One candidate at a time, the gap between filled and empty levels of 15 phosphorus-doped crystals is calculated with r2SCAN in the unnamed code until one comes to 0.717 eV, within 0.060 eV. Previously calculated change in volume per atom for each candidate:

| candidate | crystal structure | defect | change in volume (%) |
|---|---|---|---|
| CaTa4O11 | P6_322 | P-doped, cell of 32 atoms | 1.80 |
| Cd5HgSe5S | R3 | P-doped, cell of 48 atoms | -0.56 |
| CuPb2TeO6 | I4/m | P-doped, cell of 50 atoms | 4.61 |
| AlGa7N8 | Cm | P-doped, cell of 48 atoms | 2.68 |
| CdHgTeS | P-4m2 | P-doped, cell of 32 atoms | -0.40 |
| Mg3Nb6O11 | P-3m1 | P-doped, cell of 40 atoms | 2.98 |
| AgInTe2 | I-42d | P-doped, cell of 32 atoms | -2.41 |
| MgZn6CdO8 | Cm | P-doped, cell of 32 atoms | 3.25 |
| Ag3SeNO3 | R3c | P-doped, cell of 32 atoms | -2.48 |
| LaGaS2O | Pbcm | P-doped, cell of 40 atoms | 3.61 |
| Ga3InO6 | Cm | P-doped, cell of 30 atoms | 5.50 |
| CsCrS2 | R-3m | P-doped, cell of 28 atoms | 0.38 |
| Zr2HfTiO8 | I-42m | P-doped, cell of 24 atoms | 9.10 |
| Mg3BN3 | P4/mmm | P-doped, cell of 56 atoms | 3.71 |
| Al2O3 | R-3c | P-doped, cell of 40 atoms | 5.05 |

Earlier results for phosphorus-doped crystals show that those with a larger change in volume per atom mostly have a larger gap between filled and empty levels. This guides the choice.

The first candidate is P-doped Cd5HgSe5S, with a calculated gap between filled and empty levels of 0.000 eV. The result falls short of the target. Next is a crystal with a larger change in volume per atom, P-doped AlGa7N8 (2.68 %), which gives 2.380 eV. A straight line through the last two results puts the target at a change in volume per atom of about 0.42 %. Of the remaining candidates, P-doped CsCrS2 comes nearest, with 0.38 %. It gives 0.715 eV. This is the crystal that was looked for, after three runs.